## In2SeS (R3m): finding the share of Se replaced by Te that gives the wanted lattice parameter b

Here we look for a share of Se replaced by Te that brings the lattice parameter b of In2SeS (R3m) to 4.029 Å. The tolerance is 0.010 Å. The runs use PBE+D3(BJ) in the unnamed plane-wave code. Only a fixed set of settings can be run: 0, 33.3, 66.7 and 100 %.

First run: at 33.3 %, we get 4.008 Å. The result is too low. To see which way to go, we need a second run. At 0 % we get 3.961 Å. That step went the wrong way. So the next run is at 66.7 %, on the other side. It gives 4.060 Å. The settings 33.3 % and 66.7 % are neighbours, and the target of 4.029 Å lies between their results. Neither result is within the tolerance, though. The closest is 33.3 %, with 4.008 Å. A straight line between the two results reaches the target at about 47 %.

The following table sums up the runs. Rows follow the order in which they were made.

| share replaced (%) | b (Å) |
|---|---|
| 33.3 | 4.008 |
| 0 | 3.961 |
| 66.7 | 4.060 |